**Finding the pressure that gives CdCu2SiSe2S2 (Fmm2) the density I want**

The aim is to locate the pressure for which the density of CdCu2SiSe2S2 (Fmm2) comes to 4.931 g/cm³ within 0.007 g/cm³, using mBEEF in VASP. Runs are only possible at 0, 0.5, 1 and 2 GPa, so the answer has to come from one of those settings.

The search begins at 0 GPa, which gives 4.861 g/cm³.

Because pressure raises the density, a result that is too low points toward 0.5 GPa. Running that setting gives 4.893 g/cm³.

From a straight line through the last two runs, the target should be met at around 1.09 GPa. The closest setting is 1 GPa, and it gives 4.927 g/cm³.

The result is within the tolerance, which ends the search after three runs.